## Solution: choosing the biaxial strain in the (001) plane that gives Ba2TiSnO6 (Fm-3m) its wanted band gap

Question: which biaxial strain in the (001) plane gives Ba2TiSnO6 (Fm-3m) a band gap of 3.104 eV, within 0.010 eV? It is answered by runs with PBE in GPAW. The crystal structures were relaxed beforehand with another method, PBEsol. Runs can be done only at -0.8, 0, +0.8 and +1.6 %.

To begin, +1.6 % is tried, giving 2.813 eV. Result of the first run: too low, at an extreme setting. That leaves the settings on one side only. Next: +0.8 %, which gives 2.918 eV. The straight line through the last two points meets the target near −0.62 %. Next, then, is −0.8 %, with 3.107 eV. Since this lies within the tolerance of the target value, no further runs are needed.